Exercise: at which strain along [100] under uniaxial stress does the volume per atom of CaFe2AsP (I4mm) reach 15.23 Å³, within 0.01 Å³? We answer this with calculations using MACE-MPA-0 in MACE. Calculations are available only at -3, -2, -1 and 0 %.

Start with -1 %. The calculation returns 15.31 Å³. The value so far is too high. We know that stretching a crystal usually gives it more volume. So the next setting is -3 %, on the side this points to. It gives 15.23 Å³. The result lies within the tolerance. We are done after two runs.